The density of Al2Ru (I4/mmm) depends on the biaxial strain in the (001) plane. We look for the biaxial strain in the (001) plane that gives 6.313 g/cm³, within 0.008 g/cm³. For this we run PBEsol calculations in Quantum ESPRESSO. The runs are limited to -1, -0.5, 0, +0.5 and +1 %.

We begin with 0 %. This gives 6.280 g/cm³. Our value is too low. It is known that stretching a crystal usually lowers its density. This points to -1 % as the next setting. With -1 %, the value is 6.354 g/cm³.

By a straight line through the last two points, the target lies at about -0.45 %. We run at -0.5 %, the nearest setting. This gives 6.317 g/cm³. This value is close enough to the target. No further runs are needed.